Take 10 crystals of three elements. We're looking for a Young's modulus of 36.71 GPa, to within 5.00 GPa. We compute one candidate at a time, with LDA in CP2K.

Here is what earlier calculations give for the volume per atom of each candidate.

| candidate | volume per atom (Å³) |
|---|---|
| TlAgSe2 (I-42d) | 27.8 |
| Si2Ge3Pb (Imm2) | 23.0 |
| TiSnSe4 (P-3m1) | 22.5 |
| InAgSe2 (P3m1) | 26.9 |
| Al2GaSb3 (P3m1) | 28.2 |
| CsBiO3 (cubic perovskite) | 16.3 |
| ZrTiAl6 (I4mm) | 15.7 |
| Sn3Se2S (Immm) | 24.8 |
| GeSnS2 (P4/mmm) | 20.9 |
| InCuSe2 (I-42d) | 23.6 |

In crystals of three elements, earlier results link the two the other way round. A larger volume per atom mostly means a lower Young's modulus. We let that steer the choice.

We start with TiSnSe4. Its Young's modulus comes out at 56.78 GPa. That's above the target. We go for a larger volume per atom: InCuSe2, with 23.6 Å³. Result: 65.33 GPa. The result for InCuSe2 moved away from the target. That goes against the rule of thumb. So the volume per atom isn't all that counts. We keep going. To bring the value down toward the target, a crystal with a larger volume per atom is chosen next: Sn3Se2S, at 24.8 Å³, which gives 89.42 GPa. The rule of thumb didn't hold for Sn3Se2S. Its result is further from the target. The volume per atom alone doesn't decide it. We carry on. Since the result is too high, TlAgSe2 is taken next, with its larger volume per atom of 27.8 Å³. It gives 37.94 GPa. That is within the tolerance of the target. So we have found it, after four runs.